Which biaxial strain in the (001) plane gives InCuGeSe4 (I-4) a strain normal to the plane of -2.60 %, to within 0.30 %? SevenNet-0+D3(BJ) runs in SevenNet 0.13.0 settle this. The accessible settings are limited to -2, -1, +1 and +2 %.

A first run at +1 % yields -1.27 %. So far the value is too high, and a crystal that is stretched in a plane usually gets thinner across it. Hence the next run uses +2 %. Result: -2.55 %. This lies within the tolerance of the target, so no further run is needed. Total: two runs.